This search looks for the pressure that gives AlCuI3Br (Cm) an effective electron mass of 0.564 mₑ, with a tolerance of 0.006 mₑ. All runs use PBE+D3(BJ) in VASP. Runs are available only at 0, 0.5, 1 and 1.5 GPa.

Starting at 0 GPa gives a value of 0.653 mₑ. With the extreme setting, the first result was too high. The search therefore continued on the one remaining side with 0.5 GPa, which gave 0.600 mₑ. By a straight line through the two latest values, the target lies at about 0.84 GPa. At 1 GPa, the nearest setting, the result is 0.568 mₑ. This lies within the tolerance of the target, so the search ends.